Finding the strain along [001] under uniaxial stress that gives Fe (I4/mmm) a chosen density

This section searches for the strain along [001] under uniaxial stress that gives Fe (I4/mmm) a density of 8.67 g/cm³, within 0.01 g/cm³, using PBE in the unnamed code. The available settings are -1.2, 0, +1.2 and +2.4 %. Calculations at any other setting cannot be requested.

We start at 0 % and obtain 8.59 g/cm³.

The current value is too low. Since stretching a crystal usually lowers its density, the next setting has to lie on the side that corrects this, which is −1.2 %. It gives 8.66 g/cm³. This meets the target within the tolerance, and the search is complete after two runs.